Matching a prescribed Young's modulus within a set of crystals of three elements

The question is which of 8 crystals of three elements has a Young's modulus of 315 GPa, within 10 GPa. I calculate the Young's modulus for one candidate at a time with PET-OMAD-S in UPET. Earlier calculations give the following volume per atom for the candidates.

```
candidate          volume per atom (Å³)
Al4CuRh (P4/mmm)                 16.219
LaMg2Ag (Heusler)                23.630
Hf4SeS7 (R3m)                    22.380
TaNbC2 (Ama2)                    11.326
YScS2 (P4/mmm)                   18.859
TiSn5N8 (F-43m)                  12.800
Hf3CN2 (C2/m)                    11.659
WGeC2 (P3m1)                     12.415
```

For crystals of three elements, earlier results show the volume per atom and the Young's modulus mostly moving in opposite directions: a larger volume per atom, a lower Young's modulus. I choose the candidates with this in mind.

Run 1: TiSn5N8, with a Young's modulus of 254 GPa.

Too low. The next candidate has a smaller volume per atom: TaNbC2 (11.326 Å³). The result is 310 GPa.

This is the crystal sought. The search is complete.